# Identification of a crystal with a specified formation energy among crystals that contain bromine

A formation energy of -1.489 eV/atom, within 0.050 eV/atom, is to be found among 9 crystals that contain bromine. Calculations with PBE in VASP are carried out for one candidate at a time. The volume per atom of each candidate is known from earlier calculations and is listed in the table below.

\begin{tabular}{lr}
\hline
candidate & volume per atom (Å³) \\
\hline
Cs6ZnCdBr10 (I-42m) & 42.9 \\
Cs4I3Br (Im-3m) & 49.0 \\
SrLi4Se2Br2 (P4/mmm) & 26.1 \\
CrBrCl (P4/nmm) & 23.0 \\
Bi4PBrO4 (C2/m) & 19.9 \\
RbKSeBr6 (P4/nmm) & 34.7 \\
VBrN (Cmmm) & 15.3 \\
FeBrCl (P4/nmm) & 22.2 \\
NaSnIBr2 (P4/mmm) & 42.2 \\
\hline
\end{tabular}

The choice is guided by a trend seen in earlier results for crystals that contain bromine: among them, a larger volume per atom mostly goes with a lower formation energy.

The first candidate is Cs4I3Br, for which a formation energy of -1.676 eV/atom is obtained. Since the value falls short of the target, a candidate with a smaller volume per atom is chosen, namely Cs6ZnCdBr10 (42.9 Å³). The calculation yields -1.617 eV/atom. From a straight line through the two most recent results, a volume per atom of about 29.7 Å³ is expected to meet the target. The next candidate is SrLi4Se2Br2, whose volume per atom of 26.1 Å³ comes closest, and the result is -1.491 eV/atom. For SrLi4Se2Br2, a value of -1.491 eV/atom is found, which lies within the tolerance, and the search ends after three runs.